### Picking from crystals that contain arsenic by density

The question now is which of 10 crystals that contain arsenic has a density of 7.88 g/cm³, to within 0.20 g/cm³. I calculate the density with PBE in the unnamed plane-wave code, one candidate at a time.

The table below lists the mean atomic mass of each candidate, which is already known.

| candidate | mean atomic mass (u) |
|---|---|
| LiZnAs (half-Heusler) | 49.1 |
| Sr8Au5Pt3As8 (Amm2) | 119.6 |
| SrAuAs (P6_3/mmc) | 119.8 |
| Al3As2P (P3m1) | 43.6 |
| Fe3NiSb3As5 (Pm) | 80.5 |
| BaSr3Ag8As8 (I4/mmm) | 93.1 |
| Al2Ga2AsN3 (Cm) | 38.8 |
| Ga3InAs4 (Cm) | 78.0 |
| GaIn2AsP2 (P4mm) | 72.7 |
| Cs9K3In2As6 (Pm) | 99.6 |

Within crystals that contain arsenic, earlier results point to a trend: the mean atomic mass and the density mostly increase together. I choose the next candidate with this in mind.

To begin, I calculate Al2Ga2AsN3 and obtain a density of 4.66 g/cm³. Too low, then. I move to BaSr3Ag8As8, whose mean atomic mass is higher at 93.1 u, and get 6.71 g/cm³. The result is too low. The next candidate should have a higher mean atomic mass, so I take Sr8Au5Pt3As8, with 119.6 u, and obtain 7.93 g/cm³. That is within the tolerance, so this is the crystal I was looking for.